Out of 15 films that contain arsenic we seek one whose electron affinity is 3.963 eV to within 0.020 eV, computing the electron affinity for one candidate at a time with MS2 in GPAW. Lattice and atomic positions were taken from an earlier relaxation carried out with PBE. Before the search starts, the band gap of the candidates is already available from earlier calculations. The values are collected here.

```
candidate        crystal structure                    film  band gap (eV)
GaInSbAs(11-20)               P3m1                   6.6 Å            0.8
GaInAs2(11-20)                 R3m                   4.2 Å            1.7
Al4GaAs2P3(100)               Imm2                   7.9 Å            1.7
InAs(10-10)                      –  8 Å, As at the surface            0.9
GaAs(110)              zinc blende                   8.2 Å            1.2
Ga2AsP(100)                 Pmn2_1                   7.9 Å            1.8
Ga4As3P(010)                    Cm                   8.0 Å            1.3
AlGa3As2P2(010)                 Cm                   9.9 Å            1.1
GaAlAs2(11-20)                 R3m                   8.1 Å            1.3
Zn2As3I(001)                  C2/c                   3.9 Å            1.4
AlAs(11-20)               wurtzite                   8.1 Å            2.0
In2SbAs(10-10)                   –  8 Å, Sb at the surface            0.3
AlGa2SbAs2(100)              I-4m2                   4.2 Å            1.2
Ga3SbAsP(11-20)               P3m1                   6.2 Å            0.4
Al2GaAs2P(010)                  Cm                   8.0 Å            1.5
```

Among films that contain arsenic, a larger band gap has mostly gone together with a smaller electron affinity in earlier results. The search uses this as a guide.

The first candidate is GaInAs2(11-20), with an electron affinity of 3.629 eV. Because the last result falls short of the target, GaAs(110) is taken next for its smaller band gap of 1.2 eV. Its result is 3.964 eV. This crystal is the one that was looked for, so the search ends here.